At which strain along [110] under uniaxial stress does the density of YInN2 (P4/nmm) reach 6.92 g/cm³, within 0.01 g/cm³? PBE calculations in VASP answer this. The answer is limited to the computed settings, which are -1.6, -0.8, 0, +0.8 and +1.6 %.

The first run, at 0 %, gives 6.89 g/cm³.

So far the value is too low. It is known that stretching a crystal usually lowers its density. Accordingly -0.8 % is tried next and yields 6.92 g/cm³. This is within the tolerance of the target, and the search ends after two runs.